# Screening selenium-doped crystals by maximum gap near the Fermi level

We look among 13 selenium-doped crystals for one whose maximum gap near the Fermi level is 1.264 eV, to within 0.100 eV. Each candidate is calculated separately with r2SCAN in the unnamed plane-wave code.

Here is the change in volume per atom of each candidate, known from earlier calculations:

| candidate | crystal structure | defect | change in volume (%) |
|---|---|---|---|
| SrZrO3 | Pnma | Se-doped, cell of 40 atoms | 3.603 |
| Rb3Cr2Cl9 | P6_3/mmc | Se-doped, cell of 28 atoms | 1.044 |
| Sc2S3 | Fddd | Se-doped, cell of 40 atoms | 0.537 |
| Sr3Ti2O7 | I4/mmm | Se-doped, cell of 48 atoms | 3.833 |
| Bi2TeO2 | I4/mmm | Se-doped, cell of 25 atoms | −1.540 |
| ZnS | zinc blende | Se-doped, cell of 32 atoms | 0.954 |
| La2O3 | P-3m1 | Se-doped, cell of 45 atoms | 4.331 |
| PbS | rock salt | Se-doped, cell of 32 atoms | 0.658 |
| Mg2GeO4 | spinel | Se-doped, cell of 56 atoms | 3.573 |
| GaB5As6 | Cm | Se-doped, cell of 36 atoms | 0.379 |
| MgZn2Cd2S5 | R3m | Se-doped, cell of 40 atoms | 0.733 |
| TiO2 | Pnma | Se-doped, cell of 24 atoms | 8.087 |
| MgCd5S6 | P3m1 | Se-doped, cell of 36 atoms | 0.734 |

The choice is guided by earlier results for selenium-doped crystals, in which a larger change in volume per atom mostly meant a larger maximum gap near the Fermi level. The first run, for Se-doped TiO2, gives 1.697 eV. Too high. So next a crystal with a smaller change in volume per atom: Se-doped La2O3, whose change in volume per atom is 4.331 %. It gives 3.614 eV. Se-doped La2O3 went the wrong way, against the rule of thumb. The change in volume per atom does not decide everything. We continue. Since that is too high, we pick a crystal with a smaller change in volume per atom, namely Se-doped Bi2TeO2 at −1.540 %. It gives 0.306 eV. On a straight line through the last two points, the target needs a change in volume per atom of roughly 0.160 %. Nearest among those left: Se-doped GaB5As6, at 0.379 %. It gives 0.456 eV. Below target. Next is Se-doped Mg2GeO4, with a larger change in volume per atom of 3.573 %. Result: 2.396 eV. A linear estimate puts the required change in volume per atom at about 1.709 %. Among the remaining crystals Se-doped Rb3Cr2Cl9, at 1.044 %, is nearest. Its result is 1.266 eV. That fits, so the search stops with this crystal after six runs.